At which biaxial strain in the (0001) plane does the mean nearest-neighbour distance of MoSe2 (P6_3/mmc) come to 2.5204 Å, within 0.0009 Å? This question is answered here with PBE+D3(BJ) calculations in VASP 6.6.1. Only the settings -2.25, -1.5, -0.75 and 0 % were available for the runs.

I started with a run at -2.25 %, which gives 2.5145 Å. Physics gives a clear hint here: stretching a crystal usually moves its atoms apart. With the value too low, the next setting to try was -1.5 %, and it produced 2.5187 Å. The last step went in the right direction but not far enough, so the next run was made further on at -0.75 %, which gives 2.5232 Å. Neither -1.5 % nor -0.75 % meets the tolerance, although the target of 2.5204 Å lies between their results and the two settings are neighbours. The closest result is 2.5187 Å, from -1.5 %. Drawing a straight line between both results gives about -1.22 % for the target.